**GeSnPb3C3 (Pm): finding the biaxial strain in the (100) plane that gives the wanted strain normal to the plane**

Using MACE-MPA-0 in MACE, I searched for the biaxial strain in the (100) plane at which GeSnPb3C3 (Pm) has a strain normal to the plane of -0.8 %, within 0.2 %. The available runs are at -2, -1, +1 and +2 %, and computing at any other setting was not possible.

At +2 %, the first calculation comes out at -1.4 %. Given that a crystal that is stretched in a plane usually gets thinner across it and that the result is too low, -1 % is next. That run returned 0.8 %. Based on a straight line through the previous two runs, about +1.2 % should do it. Running at +1 %, the nearest option, gives -0.7 %. With that, the target is met within tolerance and no further runs are needed.

Here are all the runs described above, in the order I made them:

```
strain (%)	normal strain (%)
2	-1.4
-1	0.8
1	-0.7
```